Calculations with r2SCAN+D3(BJ)-ATM+SOC in the unnamed code are used to locate the biaxial strain in the (10-10) plane at which Al2GaSb3 (P3m1) has a minimum direct gap of 0.682 eV, within 0.009 eV. Calculations are available only at 0, +0.8, +1.6 and +2.4 %.

The first run, at 0 %, gives 0.727 eV. A value that is too high at the extreme setting of the range leaves only one direction open. The search continued with +1.6 % and obtained 0.612 eV. A straight line through the last two runs reaches the target at about +0.63 %. The nearest available setting is +0.8 %, which gives 0.677 eV. This satisfies the tolerance around the target 0.682 eV, and the search concludes after three runs.

The table below lists all runs described above in the order in which they were carried out.

| strain (%) | minimum direct gap (eV) |
|---|---|
| 0 | 0.727 |
| 1.6 | 0.612 |
| 0.8 | 0.677 |